### Density of states near the Fermi level of Cu3Sn (P6_3/mmc) as a function of share of Cu replaced by Co

For Cu3Sn (P6_3/mmc), we look for the share of Cu replaced by Co that brings the density of states near the Fermi level to 0.53 states/eV per atom, to within 0.01 states/eV per atom, using PBEsol calculations in the unnamed plane-wave code. For this, the options are 0, 5.56, 8.33 and 16.67 %, with nothing outside that list.

The search opens with a run at 5.56 %. The result is 0.36 states/eV per atom. Since the result is below the target and one run cannot show the way, the next run is at 0 %. It comes out at 0.26 states/eV per atom. Using a straight line through the two latest runs, the estimate is about 15.0 %. The nearest setting available is 16.67 %. Result: 0.53 states/eV per atom. That is within tolerance of the target, so the search stops here after three runs.

For reference, the runs described so far are collected below in the order in which they were made.

```
share replaced (%)  DOS within 0.4 eV of the Fermi level (states/eV per atom)
5.56                                                                     0.36
0                                                                        0.26
16.67                                                                    0.53
```